The aim is to find the strain along [001] under uniaxial stress at which the transverse strain of NaTaO3 (Pnma) reaches 0.35 %, within 0.03 %. Calculations with PET-OMat-S in UPET are used to answer this. Only the settings -2, -1, +1 and +2 % were available for the runs.

We start at -1 %, where the calculation yields 0.17 %.

At this point the result is too low. It is known that a crystal that is stretched in one direction usually shrinks across it. This points the search toward -2 %, where the value is 0.35 %. This meets the target of 0.35 % within the tolerance, so the search stops after two runs.